The task is to find, among 12 crystals of space group P4/mmm, one whose elastic constant C11 is 172.7 GPa within 10.0 GPa. Calculations use PET-OMat-S in UPET, one crystal at a time.

Candidates and their mean nearest-neighbour distance, known from earlier calculations:

| candidate | mean nearest-neighbour distance (Å) |
|---|---|
| TiNb2N3 | 2.17 |
| WTeO2 | 2.15 |
| HfTaC2 | 2.27 |
| Al3Ni12Hg | 2.51 |
| Ti2AlRu | 2.69 |
| NaLiCl2 | 2.73 |
| La2AlGaO6 | 2.07 |
| Ti2CuRh | 2.67 |
| Al4CuPd | 2.54 |
| Ba2VBiO6 | 2.20 |
| HfNbN2 | 2.24 |
| CoCuSn4 | 2.72 |

Guide for crystals of space group P4/mmm, from earlier results: a larger mean nearest-neighbour distance mostly comes with a lower elastic constant C11.

For WTeO2, the first candidate, the result is 413.8 GPa.

The result exceeds the target, so the search moves to a larger mean nearest-neighbour distance: Al4CuPd (2.54 Å) yields 176.6 GPa.

That matches the target of 172.7 GPa, so this is the crystal sought. The search ends after two runs.